This memo tracks a search through 13 crystals that contain copper for an elastic constant C12 of 78.60 GPa, within 4.00 GPa. Each candidate is run separately with PET-MAD-S 1.6 in UPET. For each candidate, the formation energy from earlier calculations is listed below.

```
candidate,formation energy (eV/atom)
TiAl2Cu (P3m1),-0.063
BaCuTe2 (P4/nmm),-1.103
CsTiCuN2 (P-4m2),-0.665
Cu2HgSnSe4 (I-4),-0.325
CuPbPF (P4/mmm),-0.667
InCu2Au (P-3m1),0.117
BaAlCuH6 (F-43m),-0.169
Al2CuPt (P3m1),-0.285
Cu5Mo (P6_322),0.285
CuSe (zinc blende),-0.202
Ti3Cu2W (P4/mmm),-0.039
TiAl2Cu (P-6m2),-0.204
InCuAu2 (P4/mmm),-0.075
```

Within crystals that contain copper, the elastic constant C12 is mostly higher when the formation energy is higher, based on earlier results. We lean on that here.

Our first run is on BaAlCuH6, which gives 71.11 GPa.

Since the value is too low, we try InCuAu2, which has a higher formation energy of −0.075 eV/atom. Result: 78.50 GPa.

So this is the one, and the search ends here.